Search among crystals of space group Cmmm that contain selenium for a target maximum atomic spin moment

Which of 8 crystals of space group Cmmm that contain selenium has a maximum atomic spin moment of 0.4 μB, within 0.1 μB? The maximum atomic spin moment is calculated for one candidate at a time with PBE in VASP.

The table lists the density of states near the Fermi level of every candidate, taken from earlier calculations.

| candidate | DOS within 0.2 eV of the Fermi level (states/eV per atom) |
|---|---|
| TaFeSe4 | 0.766 |
| VWSe4 | 0.856 |
| VMoSe4 | 0.878 |
| TaCrSe4 | 0.417 |
| PtMoSe4 | 0.790 |
| NbVSe4 | 0.779 |
| VBiSe2O2 | 0.548 |
| TaVSe4 | 0.693 |

For crystals of space group Cmmm that contain selenium, previous results link a higher density of states near the Fermi level to a smaller maximum atomic spin moment in most cases, which informs the next choice.

For VWSe4, the first candidate, the maximum atomic spin moment comes out as 0.8 μB.

The value is above the target, so VMoSe4 comes next. Its density of states near the Fermi level, 0.878 states/eV per atom, is higher, and its result is 0.5 μB.

This is the crystal sought, and the search ends.